# Finding the biaxial strain in the (001) plane that gives La2Hg3Pt3 (Amm2) a chosen mean nearest-neighbour distance

Using VASP 6.6.1 with PBEsol, we search for the biaxial strain in the (001) plane at which La2Hg3Pt3 (Amm2) reaches a mean nearest-neighbour distance of 2.859 Å, within 0.003 Å. Calculations are available only at the following settings: -2.4, -1.6, -0.8 and 0 %.

At 0 %, the first calculation gives 2.883 Å. The value so far is too high. Since stretching a crystal usually moves its atoms apart, the next setting should lie on the side this indicates, so we try -0.8 %. It gives 2.866 Å. The last step went the right way but not far enough, so the next run is at -1.6 %, further on. It gives 2.850 Å. The results for -1.6 % and -0.8 % enclose the target of 2.859 Å. These two settings are neighbours, so there is nothing in between to try, and neither result lies within the tolerance. The closest result is the one for -0.8 %, namely 2.866 Å. On a straight line between the two, the target corresponds to roughly -1.15 %.

All the runs discussed so far appear in the table below, listed in the order they were done.

| strain (%) | mean nearest-neighbour distance (Å) |
|---|---|
| 0 | 2.883 |
| -0.8 | 2.866 |
| -1.6 | 2.850 |